Question: at which pressure does the volume per atom of WMoO6 (P4/mmm) reach 13.559 Å³, within 0.030 Å³? Calculations with PBE in CP2K 2026.2 are used to answer it. Runs are available only at 0, 3, 6 and 9 GPa.

First, at 0 GPa: 13.921 Å³. The value so far is too high. Since pressure lowers the volume per atom, the next run moves to 6 GPa, which gives 13.569 Å³. That is within tolerance of the target, so the search stops here.